# Searching films with (10-10) faces for a chosen ionisation energy

Among 13 films with (10-10) faces, we calculate the ionisation energy of one candidate at a time with PBE in Quantum ESPRESSO, looking for one within 0.100 eV of 3.729 eV. From previous calculations, the candidates have these values of band gap:

```
candidate           crystal structure                    film  band gap (eV)
BP(10-10)                    wurtzite                  11.1 Å            0.6
K2TiF6(10-10)                   P-3m1                  10.1 Å            4.8
Pb6SeS5(10-10)                  P-3m1                   7.4 Å            1.0
Lu2Sc4Al3N9(10-10)                  –  8 Å, Lu at the surface            0.5
CsCdBr3(10-10)               P6_3/mmc                  20.5 Å            3.0
Cd2TeSe(10-10)                      –  8 Å, Te at the surface            1.0
Si5PbC6(10-10)                   P31m                  14.4 Å            1.6
GaIn5P6(10-10)                   P31m                  12.5 Å            1.2
ZnS(10-10)                   wurtzite                  10.0 Å            2.2
MgS(10-10)                     P6_3mc                  10.5 Å            0.3
Sc2InN3(10-10)                  P-3m1                   8.4 Å            0.2
InP(10-10)                   wurtzite                   3.6 Å            1.7
GaInS3(10-10)                     R32                   5.6 Å            1.9
```

Past results for films with (10-10) faces point the way, since a larger band gap in these crystals has mostly come with a higher ionisation energy. We start with GaIn5P6(10-10), which comes out at 5.207 eV. The result is above the target, so we turn to a crystal with a smaller band gap, namely Sc2InN3(10-10) (0.2 eV), which gives 3.710 eV. With this result, the search is over: this is the crystal we wanted, found after two runs.